### Solution sheet: maximum lasting d-shell moment of crystals that contain manganese

The candidates are 11 crystals that contain manganese. The goal is a maximum lasting d-shell moment of 2.40 μB, within 0.10 μB. We calculate the maximum lasting d-shell moment of one candidate after another, with PBEsol+DMFT in w2dynamics 1.1.5 on the bands of Quantum ESPRESSO 7.5. Before these calculations, the structures were relaxed with r2SCAN. The calculations assume a paramagnet at 600 K.

Earlier calculations give the maximum instantaneous d-shell moment of each candidate. The table lists them.

```
candidate            max. instantaneous moment of a d shell (μB)
MnAlCo2 (P4/mmm)                                            3.49
Mn2CdSe2S (Imm2)                                            4.83
MnAl (CsCl type)                                            2.90
MnAlRe (I4mm)                                               1.93
MnPtO2 (R-3m)                                               3.99
Mn3Cd2Re3Ge4 (Cmmm)                                         3.35
MnCoRhGe (F-43m)                                            3.82
MnAl2 (P4/mmm)                                              2.27
Mn3Si (Pm-3n)                                               2.24
Mn3GaCo4 (I4_1/amd)                                         3.48
MnNiF6 (R-3)                                                3.08
```

We choose by maximum instantaneous d-shell moment. For crystals that contain manganese, a larger maximum instantaneous d-shell moment has mostly gone with a larger maximum lasting d-shell moment. We begin with MnCoRhGe and get 3.68 μB. That is too high. So a crystal with a smaller maximum instantaneous d-shell moment is next: MnNiF6, with 3.08 μB. It gives 2.96 μB. Draw a straight line through the last two results. It meets the target at a maximum instantaneous d-shell moment of about 2.50 μB. So we try MnAl2, whose maximum instantaneous d-shell moment is 2.27 μB. It gives 1.29 μB. From the last two results, a straight line points to a maximum instantaneous d-shell moment near 2.81 μB. MnAl is nearest among the rest, at 2.90 μB. It gives 2.46 μB. This crystal fits. The search stops here.